The target is an entropy at 298 K of 45.6 J/(K·mol of atoms) for CsF (rock salt), with a tolerance of 0.3 J/(K·mol of atoms). The setting varied is the pressure. Each run uses PBEsol in VASP. Calculations are available only at 0, 1, 2 and 3 GPa.

Run 1 is at 1 GPa and gives 44.8 J/(K·mol of atoms).
This value is too low. One run does not show which way to go. A second run is therefore made at 0 GPa. It gives 46.3 J/(K·mol of atoms).
Settings 0 GPa and 1 GPa are neighbours. One result lies above 45.6 J/(K·mol of atoms), the other below it. Both are outside the tolerance. The closer result belongs to 0 GPa and is 46.3 J/(K·mol of atoms). A linear estimate places the target at about 0.5 GPa.